Target: volume per atom of 14.27 Å³, tolerance 0.40 Å³. Candidates: 10 crystals that contain cadmium. Method: PBE+U. Program: VASP. Calculations are made one candidate at a time. Each candidate is listed with its mean atomic mass, which does not need to be calculated.

| candidate | mean atomic mass (u) |
|---|---|
| CdNi2F8 (I422) | 34.7 |
| GdCd2Co9 (R-3m) | 76.0 |
| CdCo3O4 (R-3c) | 44.2 |
| EuZn10Cd (I4_1/amd) | 76.5 |
| NaCdFeF6 (P321) | 33.9 |
| GdCdBrO2 (P2_1/m) | 76.3 |
| Nb2CdFeO7 (Ima2) | 42.4 |
| CdCo2O4 (spinel) | 42.0 |
| Gd6CdPd7 (R-3) | 128.6 |
| Eu2Cd2SiP (Pmmn) | 98.0 |

For crystals that contain cadmium, earlier results indicate that mean atomic mass and volume per atom mostly rise together: a higher mean atomic mass goes with a larger volume per atom. This relation is used to select candidates.

1. Candidate 1: Gd6CdPd7. Calculated volume per atom: 22.12 Å³.
2. To lower the result, EuZn10Cd is chosen, whose mean atomic mass is lower (76.5 u). Its value is 17.09 Å³.
3. Joining the last two results by a straight line gives a mean atomic mass of about 47.3 u for the target. The closest candidate left is CdCo3O4, at 44.2 u, which yields 11.58 Å³.
4. The value is too low. GdCd2Co9, with its higher mean atomic mass of 76.0 u, is calculated next and yields 13.91 Å³.

The value lies within the tolerance around the target of 14.27 Å³, so this crystal is the one sought.